We wanted to find the pressure at which the density of LaCu2 (P6/mmm) came to 7.90 g/cm³, within 0.04 g/cm³, and answered this with PBEsol calculations in Quantum ESPRESSO 7.5. The available settings were 0, 2.5, 5, 7.5 and 10 GPa, and no calculations were made between or beyond them.

At 7.5 GPa, the first calculation gave 8.13 g/cm³. At this stage the value was too high. It is known that pressure raises the density. The search therefore continued with 5 GPa, and the result was 7.92 g/cm³. The result was close enough to 7.90 g/cm³, within the tolerance, and the search stopped here.